**A target electron affinity among single layers**

One at a time, 9 single layers are calculated with PBE in GPAW until one gives an electron affinity of 5.25 eV within 0.06 eV. Before the present calculations, each structure was relaxed with PBE+D3(BJ). From earlier calculations, the band gap of every candidate is already known and is given in the following table.

```
candidate	band gap (eV)
HfSnS4	0.24
BiSbSe2I2	1.52
ZrHf3Se4S4	0.59
CrSiTe3	0.40
Sb2S3	1.35
NaLiNb2Br12	1.48
AlCuI4	0.40
GaS	2.54
CaHBr	4.25
```

Among single layers, a larger band gap has mostly gone with a smaller electron affinity in earlier results. The choice of candidates follows this trend.

The calculation for HfSnS4 comes first and returns 6.28 eV. Next is NaLiNb2Br12, whose band gap of 1.48 eV is larger. Its result is 5.22 eV. This identifies the crystal sought, which concludes the search.